Calculations with PW91 in GPAW are used to find a biaxial strain in the (010) plane for Cs3Rb2KBr3Cl3 (Cmm2). At that setting, the minimum direct gap should equal 4.13 eV within 0.01 eV. The geometries were not relaxed with the same method. They had been relaxed with PBE in advance. Runs are possible at 0, +1.2, +2.4 and +3.6 %, and at no other setting.

The search starts at 0 %, which gives 4.22 eV. The value from the first run is too high. That run used the outermost setting, so nothing lies further in that direction. We therefore turn to +2.4 %, and obtain 4.05 eV. On a linear estimate, the target lies at about +1.3 %. The nearest setting we can use is +1.2 %. There the value is 4.13 eV. This lies within the tolerance of the target, so the search ends.